We look for the crystal among 13 crystals of space group P-4m2 that contain sulfur whose density is 5.941 g/cm³, within 0.100 g/cm³, and calculate the density of one candidate at a time with PBE in VASP.

The table below lists the mean atomic mass of each candidate, which is already known.

```
candidate	mean atomic mass (u)
TlAgS2	94.09
Ge3Te2S	84.19
Zn4Se3S	66.31
Ga2PdS3	57.01
ZnCdSe4S2	69.72
Hf2SeS3	88.69
Be2CdS	40.62
NaTlS2	72.87
Zn2CdSeS2	64.38
Sn2SeS3	68.76
Zr2PdS3	64.17
Be2S3	22.84
MgZn2TeS2	57.80
```

The search draws on a trend among crystals of space group P-4m2 that contain sulfur: in earlier results, those with a higher mean atomic mass mostly show a higher density.

The first candidate is MgZn2TeS2, and its density is 3.792 g/cm³. The result falls short of the target. We turn to a crystal with a higher mean atomic mass, TlAgS2 with 94.09 u, and obtain 5.914 g/cm³. This crystal is the one the search looks for, so the search ends.